**Choosing from crystals that contain cobalt by volume per atom**

The question is which of 12 crystals that contain cobalt has a volume per atom of 14.0 Å³, within 0.1 Å³. The volume per atom is calculated with PBEsol in Quantum ESPRESSO, one candidate at a time. Each candidate's mean atomic mass is known beforehand and listed here.

| candidate | structure | mean atomic mass (u) |
|---|---|---|
| Co2NiRuSi8 | R3m | 41.9 |
| Fe2Co3Ni3Pd | P31m | 63.4 |
| Ti2FeCoSb2 | R3m | 75.7 |
| AlFeCo2 | P4/mmm | 50.2 |
| NaCoF4 | Cmmm | 26.3 |
| ZrHfCo4Ge4 | Cmmm | 79.6 |
| CoO | rock salt | 37.5 |
| Fe6CoNi5 | P4/mmm | 57.3 |
| TiAlCoPt | P4mm | 82.2 |
| YCo5 | P6/mmm | 63.9 |
| MnCoAg2O4 | P-3m1 | 49.2 |
| TaAlCoRu | P4mm | 92.0 |

In earlier results for crystals that contain cobalt, the volume per atom was mostly larger where the mean atomic mass was higher. I took this as the guide for the search.

The first candidate is Co2NiRuSi8, with a volume per atom of 13.1 Å³. The value is too low, so a higher mean atomic mass is needed. AlFeCo2, at 50.2 u, gives 11.1 Å³. Against the rule of thumb, AlFeCo2 moved the value away from the target. The mean atomic mass evidently does not decide alone. I continued from there. Since the value is too low, the next choice is ZrHfCo4Ge4, whose mean atomic mass is higher at 79.6 u. The result is 14.0 Å³. This is the crystal I was looking for, so the search ends here.